Our task is to find the strain along [001] under uniaxial stress at which SiO2 (C2/c) has a band gap of 5.711 eV, within 0.006 eV. Calculations with PW91, run in VASP 6.6.1, will answer it. The crystal structures used here had been relaxed beforehand with PBEsol. We can carry out runs at -1.6, -0.8, 0, +0.8 and +1.6 % and at no other settings.

Starting at -1.6 %, we find 5.782 eV. An extreme setting was used first, and it produced a value above what we want. The search can only go one way from there. The next run, with 0 %, gives 5.758 eV. The result has moved towards the target without reaching it, so we go further, to +0.8 %, and find 5.710 eV. This meets the tolerance, and no further runs are needed. For exactly 5.711 eV, interpolation between the runs suggests a setting of about +0.783 %.